Task: find which of 10 crystals that contain titanium has a density of states near the Fermi level of 0.354 states/eV per atom, within 0.020 states/eV per atom. Density of states near the Fermi level is calculated one candidate at a time with PBEsol in VASP 6.6.1. For each candidate, the mean nearest-neighbour distance is available from earlier calculations. The values are as follows.

| candidate | structure | mean nearest-neighbour distance (Å) |
|---|---|---|
| TiNiSi2Ge2 | C2 | 2.56 |
| TiWSi | P3m1 | 2.57 |
| Ti2NbRu3 | P4/mmm | 2.64 |
| TiZn2Ni | P4/mmm | 2.53 |
| ScTi2N3 | Immm | 2.12 |
| TiNbMo2 | P2/m | 2.70 |
| LaTiTeO2 | P4/mmm | 2.36 |
| Ti4Al2CN | P-3m1 | 2.26 |
| TiTaAlC | P-6m2 | 2.30 |
| Ti2MoCN2 | Imm2 | 2.10 |

In earlier results for crystals that contain titanium, the mean nearest-neighbour distance and the density of states near the Fermi level mostly rise together. A candidate with a larger mean nearest-neighbour distance is therefore expected to have a higher density of states near the Fermi level.

First run: TiNiSi2Ge2, giving 0.568 states/eV per atom.

The result is above target. Next is LaTiTeO2, with a smaller mean nearest-neighbour distance of 2.36 Å, giving 0.398 states/eV per atom.

From a straight line through the last two points, the target lies at a mean nearest-neighbour distance of roughly 2.31 Å. TiTaAlC, with 2.30 Å, comes closest and gives 0.346 states/eV per atom.

With this result inside the tolerance, this crystal is the answer. The search ends.